We seek the biaxial strain in its plane for which the ionisation energy of Ge4Te2SeS (single layer) equals 4.726 eV within 0.010 eV. The calculations are done with rev-vdW-DF2 using Quantum ESPRESSO. Calculations could be carried out at 0, +0.8, +1.6 and +3.2 % and at no other settings.

Run one is at 0 %, with a result of 4.644 eV.

Since the first setting lies at one end of the range, a result that is too low leaves only one side open. The search moves to +0.8 %. This run gives 4.721 eV. This value meets the target of 4.726 eV within the tolerance. The search is complete.